Question: at which strain along [0001] under uniaxial stress does the mean nearest-neighbour distance of Mg2Zn3O5 (R3m) reach 1.995 Å, within 0.001 Å? We answer it with calculations using SevenNet-0 in SevenNet 0.13.0. The available settings are -3, -2, -1 and 0 %. There are no runs at any other setting.

At −2 %, the result is 1.991 Å. We know that stretching a crystal usually moves its atoms apart. With the current value too low, that points to 0 %, and the run there gives 1.998 Å. A linear estimate from the last two runs gives about −0.9 %. The closest available setting is −1 %, and it gives 1.995 Å. −1 % gives 1.995 Å, which meets the target of 1.995 Å. That took three runs.